Pressure of ZnS (wurtzite) as a function of biaxial strain in the plane normal to [001]

A series of PBE calculations with the unnamed code was used to identify the biaxial strain in the plane normal to [001] at which the pressure of ZnS (wurtzite) comes to -0.61 GPa, within 0.10 GPa. Calculations are available only at the following settings: +0.6, +1.2, +1.8, +2.4 and +3 %.

The search started at +1.2 % with a result of -1.12 GPa.

Because stretching a crystal lowers the pressure in it, a value that is too low indicates on which side the target lies. The next run was therefore made at +0.6 % and yielded -0.57 GPa.

This agrees with the target of -0.61 GPa within the tolerance, and the search ends after two runs.